For GeO2 (rutile), the share of Ge replaced by Si is changed until the Young's modulus is 481.7 GPa, within 10.0 GPa. All runs are done with PBEsol in VASP. Only the values 0, 25, 50, 75 and 100 % can be sampled in the calculations.

The starting point is 75 %. It gives 455.2 GPa. The result is below the target. A single run cannot show the direction, so the next run is at 25 %. It gives 367.2 GPa. A linear estimate from the last two runs puts the target near 90 %. The closest setting is 100 %. It gives 511.9 GPa. We found no setting that fits. 75 % and 100 % are neighbouring settings, and their results bracket the target of 481.7 GPa. Both fall outside the tolerance. 75 % gives the closest value, 455.2 GPa. A straight line between the two results meets the target at about 87 %.